**Reaching a wanted mean nearest-neighbour distance in LiAu (CsCl type) by adjusting the biaxial strain in the (111) plane**

We now ask at which biaxial strain in the (111) plane the mean nearest-neighbour distance of LiAu (CsCl type) reaches 2.7031 Å, to within 0.0020 Å, and we answer this with calculations using MACE-MPA-0 in MACE. The only settings at which we can run the calculation are 0, +1, +2 and +3 %.

At 0 %, the first calculation gives a value of 2.7137 Å. A value that is too high at an end of the range tells us which way to go, since settings exist on one side only. The next step is +1 %, and this run gives 2.7018 Å. Since this is within the tolerance of the target, the search ends at this point.